What biaxial strain in the (0001) plane gives ZrSnSe4 (P-3m1) a band gap of 0.211 eV, within 0.001 eV? PBE+D3(BJ) calculations in GPAW 26.7.0 provide the answer. Calculations are available only at -2.4, -1.2, 0, +1.2 and +2.4 %.

At +1.2 %, the first run gives 0.208 eV. A second run is needed to find the direction, as the value is too low. At −1.2 % it gives 0.147 eV.

The last step went the wrong way, so the next run is at +2.4 %, on the other side. It gives 0.211 eV. This meets the target of 0.211 eV within the tolerance after three runs.